# A screen of crystals of space group C2 that contain selenium for a chosen band gap

Which of 12 crystals of space group C2 that contain selenium has a band gap of 0.82 eV, within 0.04 eV? The band gap is calculated for one candidate at a time with PBE in GPAW. Earlier calculations provide the mean nearest-neighbour distance for every candidate, as shown in the following table.

```
candidate    mean nearest-neighbour distance (Å)
Ge6Te3Se2S                                 2.668
In2SeS2                                    2.611
Si2SeS3                                    2.184
TeSe5                                      2.454
CdHg5Se6                                   2.550
GaAgSeS                                    2.431
Ga2Cu2Se3S                                 2.369
Te5Se                                      2.771
In2CdTe2Se2                                2.708
Al2Cu2Se3S                                 2.350
MgHg3Ge2Se8                                2.492
Cd6Te3Se2S                                 2.748
```

Previous results for crystals of space group C2 that contain selenium point to a common trend, in which candidates with a larger mean nearest-neighbour distance mostly have a smaller band gap. This trend is used to pick the next candidate.

For the first candidate, In2CdTe2Se2, the calculation gives 0.72 eV.

The result is below the target. The search therefore moves to a crystal with a smaller mean nearest-neighbour distance, Ge6Te3Se2S (2.668 Å), which gives 0.26 eV.

The result for Ge6Te3Se2S moved away from the target, against the rule of thumb, so the mean nearest-neighbour distance is not all that decides the outcome. The search continues. To bring the value up, the next candidate should have a smaller mean nearest-neighbour distance. The choice is CdHg5Se6, at 2.550 Å, which gives 0.80 eV.

That meets the target of 0.82 eV within the tolerance, and the search stops after three runs.